This search targets an electronic permittivity of 7.6 (within 0.2) among 12 crystals of two elements. I calculate candidates one by one with PBEsol in VASP. From earlier calculations, I have the following values of band gap for the candidates.

```
candidate	structure	band gap (eV)
BeS	zinc blende	2.9
Al2O3	P3_121	3.6
SrF2	fluorite	6.8
SrSe2	I4/mcm	0.4
Mg2C	antifluorite	0.7
Cs2S3	Cmc2_1	1.3
BeSe	wurtzite	3.1
BaI2	Pnma	3.2
MgH2	rutile	3.5
Rb2O	antifluorite	1.5
Li2S	antifluorite	3.2
KH	rock salt	3.2
```

Earlier results for crystals of two elements show that those with a larger band gap mostly have a lower electronic permittivity. I use this trend to guide the choice of the next candidate.

1. I begin with Al2O3 and find an electronic permittivity of 2.8.
2. With the result below the target, I move to SrSe2, whose band gap of 0.4 eV is smaller. The calculation gives 7.6.

The value agrees with 7.6 within the tolerance, so this crystal is the answer to the search.